## Mg7ZnO8 (P2/m): reaching a target lattice parameter a by varying the pressure

The task is to find the pressure at which Mg7ZnO8 (P2/m) has a lattice parameter a of 5.1691 Å. A deviation of 0.0030 Å is allowed. Each run uses SevenNet-0 in SevenNet. Settings in between cannot be run. The allowed settings are 0, 1.5, 3 and 4.5 GPa.

The first run is at 3 GPa. It gives 5.1861 Å. So far the result is too high. Since pressure usually shortens the lattice parameters, we move to 4.5 GPa. The result is 5.1693 Å. The value lies within the tolerance. We stop after two runs.